# Identification of a crystal with a specified density of states near the Fermi level among crystals that contain ruthenium

The objective was a density of states near the Fermi level of 0.601 states/eV per atom, within 0.030 states/eV per atom, from one of 11 crystals that contain ruthenium. Candidates were calculated one after another in the unnamed code with r2SCAN.

Known values of the mean atomic mass for the candidates are tabulated below.

| candidate | structure | mean atomic mass (u) |
|---|---|---|
| ScCd2Ru | Heusler | 92.71 |
| Al2CuRu | P4/mmm | 54.64 |
| AgRhRu2 | P3m1 | 103.23 |
| Al2NiRu | P4/mmm | 53.43 |
| IrRuO4 | Cmmm | 59.55 |
| Cu2Ru | CdI2 type | 76.05 |
| NbVRu2N4 | Cm | 50.25 |
| NiPd2RuGe2 | P-4m2 | 86.31 |
| RuSi | Pnma | 64.58 |
| Pd2Ru2SiGe | P-6m2 | 85.95 |
| HfNiRuSi2 | I-4m2 | 78.88 |

The choice was guided by earlier results for crystals that contain ruthenium, among which a higher mean atomic mass mostly went with a higher density of states near the Fermi level.

The first candidate was AgRhRu2, with a density of states near the Fermi level of 0.997 states/eV per atom.

With the result too high, the search moved to a lower mean atomic mass: Cu2Ru (76.05 u), which gave 0.781 states/eV per atom.

A straight line through the last two results put the target at a mean atomic mass of about 53.40 u. Of the remaining candidates, Al2NiRu came nearest (53.43 u) and gave 0.330 states/eV per atom.

The last two results, joined by a straight line, indicated a mean atomic mass of roughly 67.02 u. The next candidate was RuSi (64.58 u), giving 0.647 states/eV per atom.

A linear estimate from the last two results placed the target near a mean atomic mass of 62.96 u. The closest remaining candidate, IrRuO4 at 59.55 u, returned 0.438 states/eV per atom.

The search ended without a match. Based on the results so far and the rule that guided the search, the wanted crystal was expected to have a mean atomic mass between 59.55 u and 64.58 u, but none of the untried candidates fell in that range. The closest result was that of RuSi, at 0.647 states/eV per atom.